This memo covers a search through 11 crystals of space group Ibam for a band gap of 1.45 eV, with a tolerance of 0.20 eV. I run mBJ calculations in VASP on one candidate at a time. The geometries come from an earlier relaxation with PBE.

I start from the mean atomic mass, which is available for all candidates:

```
candidate   mean atomic mass (u)
Sr2ZnP2                    60.51
Sr2CdP2                    69.92
ZnSiO3                     28.29
K2CdAu4S4                 100.61
Cs2CdAu4S4                117.67
Sr2HgP2                    87.56
K2ZnTe2                    79.76
CuSiO3                     27.93
MgSiO3                     20.08
K2MnTe2                    77.67
ZnSnO3                     46.42
```

Earlier results for crystals of space group Ibam show that those with a higher mean atomic mass mostly have a smaller band gap. This relation guides the choice among the candidates.

Starting with CuSiO3, I obtain a band gap of 3.12 eV. That is too high, so the next candidate should have a higher mean atomic mass. I chose Sr2ZnP2, whose mean atomic mass is 60.51 u. It gives 1.51 eV. This crystal meets the criterion, so I stopped after two runs.